Searching among crystals that contain fluorine for a given minimum direct gap

Among 8 crystals that contain fluorine, we seek one with a minimum direct gap of 2.74 eV (within 0.20 eV). Candidates are calculated singly, with PBEsol in the unnamed plane-wave code, until one meets this.

The table below lists the formation energy of each candidate, taken from earlier calculations.

\begin{tabular}{lr}
\hline
candidate & formation energy (eV/atom) \\
\hline
LiAgF4 (P2\_1/c) & -1.686 \\
FeF2 (P4\_2/mnm) & -1.818 \\
LiCuBrF (P3m1) & -1.242 \\
Cs3AlF6 (Fm-3m) & -3.160 \\
CsPbF3 (cubic perovskite) & -2.489 \\
CaMgBiF (P4/nmm) & -1.759 \\
LaYO2F2 (R3m) & -3.889 \\
Ba2ClF3 (R3m) & -3.544 \\
\hline
\end{tabular}

Since earlier results for crystals that contain fluorine show the minimum direct gap mostly to be smaller when the formation energy is higher, the candidates are chosen with this in mind. The first candidate is Cs3AlF6, whose minimum direct gap comes out as 6.49 eV. As the result lies above the target, the next choice is LiAgF4, with a higher formation energy of −1.686 eV/atom. It gives 1.63 eV. From the last two results, a straight line suggests a formation energy of about −2.023 eV/atom. The remaining candidate closest to this is FeF2 (−1.818 eV/atom), giving 0.23 eV. With FeF2 the value moved in the wrong direction, which shows that formation energy does not decide everything. The search continues. As the result lies below the target, the next choice is CsPbF3, with a lower formation energy of −2.489 eV/atom. It gives 2.62 eV. Since this agrees with 2.74 eV, the crystal sought has been found, after four runs.